At what pressure does the band gap of ZrPbSeO2 (P4/mmm) reach 0.91 eV, within 0.01 eV? Calculations with PBE in GPAW 26.7.0 answer this. Before these calculations, the crystal structures had been relaxed with another method, PBEsol. Only a limited set of settings is available. It consists of 0, 2.5, 5 and 7.5 GPa.

Run one is at 5 GPa. It yields 0.87 eV.

This falls short of the target. A single point cannot show the way. At 7.5 GPa, the second run gives 0.84 eV.

A straight line through the last two runs reaches the target near 1.7 GPa. The closest available setting is 2.5 GPa. It gives 0.91 eV.

That is close enough to 0.91 eV. The search stops after three runs.

All runs so far appear in the next table. They are given in the order in which they were made.

```
pressure (GPa)  band gap (eV)
5                        0.87
7.5                      0.84
2.5                      0.91
```